Using VASP 6.6.1 with r2SCAN, we search for the pressure at which Hf2SiC (Pmmn) reaches a density of 10.71 g/cm³, within 0.04 g/cm³. Calculations are available only at the following settings: 0, 3, 6 and 12 GPa.

We start at 0 GPa and obtain 10.55 g/cm³. The value so far is too low. Since pressure raises the density, the next setting should lie on the side this indicates, so we try 3 GPa. It gives 10.74 g/cm³. The search therefore ends after two runs, since the result is within the tolerance. If we interpolate between the runs, exactly 10.71 g/cm³ corresponds to about 2.53 GPa.